For ZrS2 (Pca2_1), the share of Zr replaced by Hf is varied until the band gap reaches 0.859 eV, within 0.010 eV. Each value comes from PBEsol in the unnamed code. Settings available for runs: 0, 25, 50, 75 and 100 %. Intermediate values are not covered.

The first run, at 75 %, gives 0.898 eV. That is too high, and one run does not show which way to go, so a second run is made at 50 %. It gives 0.889 eV. Not far enough yet. Going further, to 0 %, gives 0.820 eV. A straight line through the two latest runs hits the target near 28 %, so the next run is at 25 %. It gives 0.828 eV. No setting reaches the target. 25 % and 50 % are neighbouring settings whose results bracket 0.859 eV, but neither lies within the tolerance. The closer one is 50 %, with 0.889 eV. A straight line between the two results reaches the target at about 38 %.